Dependence of the strain normal to the plane of Si2Ge3Sn (I-4m2) on biaxial strain in the (001) plane

At what biaxial strain in the (001) plane does the strain normal to the plane of Si2Ge3Sn (I-4m2) reach -3.476 % within 0.300 %? Runs with GFN1-xTB in tblite settle this. Calculations are available only at -3, -1.5, +1.5 and +3 %, so the answer must be chosen from these settings.

At -3 %, the starting point, the result is 3.374 %. The value so far is too high. Since a crystal that is stretched in a plane usually gets thinner across it, the next run uses +1.5 %, which gives -1.730 %. A linear estimate places the target at about +3.0 %. At +3 %, the nearest available setting, the result is -3.477 %. The target of -3.476 % is thereby reached within the tolerance, after three runs in total.